For SrEuZrHfO6 (F-43m), the pressure was sought at which the volume per atom equals 13.586 Å³, within 0.020 Å³. The answer was obtained from r2SCAN calculations in VASP 6.6.1. Calculations are restricted to the settings 0, 2, 4 and 6 GPa, and no others can be run.

The first run, at 0 GPa, gave 14.030 Å³. Because the result so far was too high and pressure lowers the volume per atom, 4 GPa was chosen next. It gave 13.728 Å³. A straight line through the last two runs reaches the target at about 5.9 GPa. The nearest available setting, 6 GPa, was run next and gave 13.588 Å³. This agrees with the target of 13.586 Å³ within the tolerance. In total, three runs were made.

The runs referred to above are summarised in the following table, in the order in which they were performed.

\begin{tabular}{lr}
\hline
pressure (GPa) & volume per atom (Å³) \\
\hline
0 & 14.030 \\
4 & 13.728 \\
6 & 13.588 \\
\hline
\end{tabular}